Which of 9 crystals of space group P6_3/mmc has a maximum zone-centre phonon frequency without LO shift of 1349 cm⁻¹, within 30 cm⁻¹? To find out, I calculated the maximum zone-centre phonon frequency without LO shift for one candidate at a time. I used r2SCAN+rVV10 in VASP 6.6.1. The table below lists the volume per atom of each candidate. These values come from earlier calculations.

| candidate | volume per atom (Å³) |
|---|---|
| MoTe2 | 25.787 |
| CrSe2 | 18.980 |
| BN | 8.848 |
| MoSe2 | 20.703 |
| WTe2 | 25.735 |
| GeC | 16.217 |
| BAs | 18.426 |
| VTe2 | 26.358 |
| RbMgBO3 | 11.485 |

We use a trend to guide the search. For crystals of space group P6_3/mmc, earlier results link a larger volume per atom to a lower maximum zone-centre phonon frequency without LO shift in most cases.

First, CrSe2 is calculated. The result is 407 cm⁻¹. The last result is below the target. So I looked for a smaller volume per atom. BN has a volume per atom of 8.848 Å³ and gives 1368 cm⁻¹. The result lies within the tolerance. This crystal is the answer, found after two runs.